To find the share of In replaced by Ga that brings the volume per atom of InSb (zinc blende) to 28.55 Å³, within a tolerance of 0.30 Å³, a sequence of PET-OMAD-S calculations was run with UPET. In practice this question can only be addressed at 0, 25, 50, 75 and 100 %, since these are the only settings at which runs are possible.

The opening run is made at 25 % and returns 32.99 Å³. Being too high, the value calls for a second run to find the direction, and at 75 % this yields 30.00 Å³. A straight line through the last two runs reaches the target at about 99 %, and the nearest available setting, 100 %, gives 28.51 Å³. The result is therefore close enough to the target, and the search concluded after three runs.